A crystal with a chosen density from among crystals of space group P3m1 that contain carbon

Which of 10 crystals of space group P3m1 that contain carbon has a density of 5.378 g/cm³, within 0.300 g/cm³? We calculate the density one candidate at a time with r2SCAN in GPAW 26.7.0.

The candidates and their known mean atomic mass are as follows.

| candidate | mean atomic mass (u) |
|---|---|
| HfSiC2 | 58 |
| NbSi2C3 | 31 |
| Si3Ge3PbC | 65 |
| TaNbC | 95 |
| Ta4SnPbC4 | 110 |
| Ti3Mo3C2N4 | 43 |
| Zr3TaAl2C2 | 67 |
| TiTa7Al2C6 | 90 |
| Ti3Nb3Al2C4 | 44 |
| Ta2NbMoC2 | 96 |

In earlier results for crystals of space group P3m1 that contain carbon, candidates with a higher mean atomic mass were mostly those with a higher density. This informs which one we try next. Zr3TaAl2C2 comes first, and its density is 6.719 g/cm³. To bring the value down, the search moves to a lower mean atomic mass and takes Si3Ge3PbC (65 u), which gives 5.236 g/cm³. This crystal is the one we were looking for, and the search ends here after two runs.